The question is at which biaxial strain in its plane the film height of WMoO6 (single layer) reaches 6.46 Å, within 0.01 Å. This is answered by calculations with PBEsol in VASP. Only a fixed set of settings can be used for the runs, namely -1.6, -0.8, 0, +0.8 and +1.6 %.

A first calculation was made at 0 %, giving 6.35 Å.

Too low a value is obtained. To find the direction, a further run was made at −1.6 %, with a result of 6.46 Å. This falls within the tolerance, so the search is complete after two runs.